Screening crystals of two elements for a set value of volume per atom

Among 16 crystals of two elements, one is sought whose volume per atom equals 14.128 Å³ to within 0.900 Å³. Candidates are calculated one by one with N12-SX in VASP.

Known values of mean atomic mass for the candidates are listed below.

| candidate | structure | mean atomic mass (u) |
|---|---|---|
| TaP | I4_1md | 106.0 |
| AlTe | rock salt | 77.3 |
| GaAs | zinc blende | 72.3 |
| ZnTe | rock salt | 96.5 |
| HgSe | zinc blende | 139.8 |
| TaP | rock salt | 106.0 |
| PbSe | zinc blende | 143.1 |
| WO3 | P4/nmm | 58.0 |
| TiTa | CsCl type | 114.4 |
| InTe | rock salt | 121.2 |
| TiO2 | rutile | 26.6 |
| BiTe | rock salt | 168.3 |
| Al2Ru | Fddd | 51.7 |
| ZnSe | zinc blende | 72.2 |
| TaP | WC type | 106.0 |
| Si3N4 | P6_3/m | 20.0 |

The choice is guided by earlier results for crystals of two elements. In these, a higher mean atomic mass mostly accompanies a larger volume per atom. For the first candidate, AlTe, the calculated volume per atom is 23.750 Å³. The result exceeds the target. The next candidate should have a lower mean atomic mass, and TiO2, at 26.6 u, is chosen. It yields 10.317 Å³. The last two results, taken on a straight line, point to a mean atomic mass near 41.0 u. The next candidate is therefore Al2Ru, at 51.7 u, which gives 13.661 Å³. This crystal fulfils the condition. The search ends after three runs.